At which biaxial strain in the (001) plane does the volume per atom of Nb4AsP3 (Pmm2) come to 16.178 Å³, within 0.040 Å³? This is determined here with r2SCAN calculations carried out in VASP. Only the settings -2, -1, 0, +1 and +2 % are available for the runs.

At 0 %, the first run gives a value of 16.331 Å³. Stretching a crystal usually gives it more volume, as is known from physics. With the current value too high, this fixes the side on which the next setting lies, and -2 % was therefore run. Its result was 15.988 Å³. Drawing a straight line through the last two runs places the target near -0.9 %. The closest setting that can be used is -1 %, and there the result is 16.155 Å³. This is within the tolerance, and the search ends here after three runs.